The estimated Vickers hardness was to come to 3.41 GPa, within 0.10 GPa, for one of 8 crystals of space group Pmn2_1 that contain arsenic. The candidates were calculated singly with PBEsol in VASP 6.6.1. The candidates, with their volume per atom from earlier calculations, were as follows.

| candidate | volume per atom (Å³) |
|---|---|
| In2SbAs | 31.34 |
| InBAsP | 18.67 |
| Al2SbAs | 25.94 |
| AlGa2SbAs2 | 24.64 |
| Ga2AsP | 21.32 |
| In2AsP | 26.77 |
| Ga2SbAs | 25.52 |
| AlInAs2 | 25.37 |

The candidates were ordered using earlier results for crystals of space group Pmn2_1 that contain arsenic: in those, a larger volume per atom mostly meant a lower estimated Vickers hardness. The first candidate was Ga2SbAs, with an estimated Vickers hardness of 5.31 GPa. The value was above the target. A larger volume per atom was needed, and In2SbAs, at 31.34 Å³, gave 3.45 GPa. The crystal sought had been found, after two runs.